## Biaxial strain in the (001) plane as a control on the density of NiPdGe2 (Pmn2_1)

This section traces a search for the biaxial strain in the (001) plane at which the density of NiPdGe2 (Pmn2_1) equals 8.366 g/cm³, within 0.010 g/cm³, based on PBE calculations performed in VASP. No settings other than 0, +1.2, +2.4 and +3.6 % were considered in the runs.

A first calculation at +3.6 % gives a value of 8.219 g/cm³. The current value is too low, and the physics offers a clear guide here: stretching a crystal usually lowers its density. Following this, the search turns to +1.2 %, where the value is 8.365 g/cm³. The value falls within the tolerance, and the search stops here, having used two runs.